The target for Sc3InN4 (R-3m) is a minimum direct gap of 1.541 eV, within 0.006 eV. The setting to find is the strain along [1-100] under uniaxial stress, and PBEsol calculations in VASP are used for it. Before the calculations, each structure was relaxed with PBE. The available settings are 0, +1.2, +2.4 and +3.6 %, and no others.

Run one is at +3.6 % and yields 1.500 eV. Too low on the first run, at the edge of the range. Only one direction is left to search. With +2.4 %, the result is 1.529 eV. The direction is right but the step was too short. Going further, to 0 %, gives 1.592 eV. The results at 0 % and +2.4 % lie on either side of the target. A run at +1.2 %, between the two, gives 1.559 eV. No setting meets the target. +1.2 % and +2.4 % are neighbours, and 1.541 eV lies between their results, but neither is within the tolerance. The closest is +2.4 %, at 1.529 eV. A straight line between the two reaches 1.541 eV at about +1.9 %.

The table below lists every run so far, earliest first.

```
strain (%)  minimum direct gap (eV)
3.6                           1.500
2.4                           1.529
0                             1.592
1.2                           1.559
```